**Searching sheets that contain antimony for a chosen electron affinity**

We have 10 sheets that contain antimony and want one whose electron affinity is 5.18 eV, give or take 0.03 eV. The electron affinity is calculated with SIESTA at the LDA level, one crystal at a time. Before these calculations, the crystal structures were relaxed with a different method, PBE+D3(BJ). From earlier calculations we already know the band gap of each candidate:

| candidate | form | band gap (eV) |
|---|---|---|
| BiSbTe3 | single layer | 0.9 |
| Bi5SbTe9 | single layer | 0.9 |
| ScSbTe3 | 2 layers | 0.3 |
| BiSb3Te3Se3 | 2 layers | 0.4 |
| InSb2Se4Br | 2 layers | 1.1 |
| BiSbTe2Se | 3 layers | 0.3 |
| Bi3SbTe3Se3 | single layer | 0.5 |
| Bi3SbTe6 | single layer | 0.9 |
| Sb2Se3 | 4 layers | 0.7 |
| BiSbSe3 | single layer | 0.7 |

In earlier results for sheets that contain antimony, the band gap and the electron affinity mostly move in opposite directions, with a larger band gap going with a smaller electron affinity. This tells us which candidate to pick. Our first calculation is for Bi3SbTe3Se3, and it gives 4.96 eV. We are below the target, so we go to ScSbTe3, whose band gap is smaller at 0.3 eV. This gives 5.16 eV. That falls within the tolerance, so the search among the crystals is complete.